At what biaxial strain in the (001) plane does the density of PbTiO3 (Amm2) come to 7.47 g/cm³? A result within 0.02 g/cm³ is accepted, and each run is made with MACE-MPA-0 in MACE. Only a limited set of settings is available for the calculations, namely -2, -1, 0, +1 and +2 %.

First, the calculation is carried out at 0 %. The result is 7.68 g/cm³. It is known that stretching a crystal usually lowers its density. With the current value too high, the setting is therefore moved to +1 %, and 7.57 g/cm³ is obtained. Drawing a straight line through the two most recent results places the target at about +1.9 %. The calculation is carried out at +2 %, the setting closest to this, giving 7.47 g/cm³. The target of 7.47 g/cm³ is thus met within the tolerance, and the search is complete after three runs.